Strain along [1-100] under uniaxial stress required for a specified minimum direct gap in GaInSeS (P-6m2)

At which strain along [1-100] under uniaxial stress does the minimum direct gap of GaInSeS (P-6m2) come to 1.45 eV, within 0.01 eV? Calculations with HSE06@PBE in GPAW answer this. The geometries used here come from an earlier relaxation with PBE+D3(BJ). The accessible settings are limited to -3, -2, -1 and 0 %.

Starting at -3 %, the calculation gives 1.52 eV.

The extreme setting used first gave a value above the target, so the search continues on one side only, with -2 %. The result is 1.46 eV.

The result meets the target of 1.45 eV within tolerance. The search ends after two runs.